## A search of films that contain silicon for a specified ionisation energy

The task was to identify which of 11 films that contain silicon has an ionisation energy of 8.2 eV within 0.1 eV. The ionisation energy was computed successively for individual candidates with PBE in Quantum ESPRESSO 7.5.

The following table gives the mean nearest-neighbour distance of the candidates, taken from earlier calculations.

| candidate | crystal structure | film | mean nearest-neighbour distance (Å) |
|---|---|---|---|
| TiSiO4(110) | I4_1md | 8.8 Å | 1.764 |
| TiSiC2(11-20) | P3m1 | 6.4 Å | 1.884 |
| SiCO4(010) | Cc | 3.9 Å | 1.431 |
| SnSiO4(010) | Cmmm | 6.5 Å | 1.862 |
| SiO2(0001) | P3_221 | 7.4 Å | 1.590 |
| Si2P2O(010) | Cmc2_1 | 12.7 Å | 1.884 |
| Si2GeC5(010) | Cm | 6.0 Å | 1.635 |
| CdSiSbN(11-20) | P3m1 | 9.8 Å | 2.044 |
| Mg2SiSnN4(100) | I-4 | 4.7 Å | 1.905 |
| ZnSiO3(100) | C2/m | 11.8 Å | 1.823 |
| Y2Si2O7(110) | C2/m | 5.4 Å | 1.743 |

The choice of candidates was guided by earlier results for films that contain silicon, in which a larger mean nearest-neighbour distance mostly goes with a lower ionisation energy.

1. The calculation for TiSiC2(11-20), taken first, gives 4.5 eV.
2. As the result falls short of the target, we turned to a crystal with a smaller mean nearest-neighbour distance, namely SiCO4(010) (1.431 Å), which yields 8.2 eV.

The result lies within the tolerance, and this crystal is therefore the one sought.